Finding which of the 10 crystals of space group R3m has an elastic constant C11 of 102.1 GPa, within 10.0 GPa, meant calculating the candidates one after the other, which I did with PET-OMAD-S+D3(BJ) in UPET. From earlier calculations, the mean nearest-neighbour distance of each candidate is already known, as the table below shows.

```
candidate   mean nearest-neighbour distance (Å)
GaAlP2                                     2.34
Sb2TeSeS                                   2.79
YSc2In2N5                                  2.27
Zn5Te2Se2S                                 2.42
Zn5TeS4                                    2.32
Y2Al2Ga3N7                                 2.14
Al4B3As6N                                  2.09
AlGa4Sb5                                   2.62
ZrSiC2                                     1.96
Zn7Se3S4                                   2.33
```

Earlier results for crystals of space group R3m show that those with a larger mean nearest-neighbour distance mostly have a lower elastic constant C11, and I used this to guide the choice. My first choice was Al4B3As6N, and its elastic constant C11 turned out to be 146.3 GPa. To bring the value down, the next candidate needed a larger mean nearest-neighbour distance, so I took YSc2In2N5 (2.27 Å), which gave 357.3 GPa. YSc2In2N5 did not behave as the rule of thumb suggested and moved the result away from the target. Evidently the mean nearest-neighbour distance is not the whole story, and I kept going. Since the result was above the target, I moved to Sb2TeSeS, with a larger mean nearest-neighbour distance of 2.79 Å, and got 68.7 GPa. Being too low, the result pointed to a crystal with a smaller mean nearest-neighbour distance. That was AlGa4Sb5, at 2.62 Å, with a result of 95.0 GPa. That makes this crystal the one being looked for, and the search stops here.